We look for a crystal with a minimum direct gap of 2.960 eV, give or take 0.100 eV, among 12 crystals that contain indium. The calculations use B3LYP in VASP and are done for one candidate at a time. These calculations start from structures that had already been relaxed with PBEsol.

The table below lists the candidates with their mean atomic mass, which is already known.

| candidate | structure | mean atomic mass (u) |
|---|---|---|
| MgIn2O4 | spinel | 45 |
| InSb | zinc blende | 118 |
| YScInN3 | P3m1 | 48 |
| InHO2 | Pmn2_1 | 37 |
| AlIn3N4 | P3m1 | 53 |
| NaInF4 | R-3m | 36 |
| YSc2In3N6 | Cm | 51 |
| AlInAs2 | R3m | 73 |
| GaIn3N4 | P-4m2 | 59 |
| AlInAsP | Pmn2_1 | 62 |
| ScGaInN3 | P3m1 | 45 |
| VInO4 | I4_1/a | 38 |

For crystals that contain indium, earlier results suggest that the minimum direct gap tends to be smaller when the mean atomic mass is higher. We let this guide the search. We start with ScGaInN3. The calculation gives 3.373 eV. We are above the target, so we move to YSc2In3N6, with a higher mean atomic mass of 51 u. Its result is 3.002 eV. The result fits the target of 2.960 eV, so this is the crystal we wanted. In all, the search took two runs.